The aim is the biaxial strain in the (001) plane that brings the density of Ni3Sn2 (Pnma) to 9.171 g/cm³ within 0.020 g/cm³. The calculations use PBEsol in the unnamed code. Calculations are available only at -2, -1, 0, +1 and +2 %.

The first run, at 0 %, gives 9.367 g/cm³. The value so far is too high. Since stretching a crystal usually lowers its density, the next run used +1 %, which gave 9.262 g/cm³. A straight line through the two most recent points meets the target near +1.9 %. The run at +2 %, the nearest possible setting, yields 9.159 g/cm³. This result lies within the tolerance, which ends the search after three runs.

The runs described above are listed below in the order in which they were made.

```
strain (%)  density (g/cm³)
0                     9.367
1                     9.262
2                     9.159
```